This section determines the strain along [1-100] under uniaxial stress at which BN (P6_3/mmc) has a minimum direct gap of 3.393 eV, to within 0.004 eV, using LDA calculations in VASP. I took the structures from an earlier relaxation with rVV10. Only a fixed set of settings could be run, namely -1.5, -0.75, 0, +0.75 and +1.5 %.

At 0 %, the first calculation yielded 3.442 eV. The result lay above the target, and with only one run the direction was unclear. A run at +0.75 % gave 3.418 eV.

A linear estimate from the last two results puts the target near +1.53 %. I used the closest available setting, +1.5 %, which gave 3.393 eV. This falls within the tolerance, and the search was complete.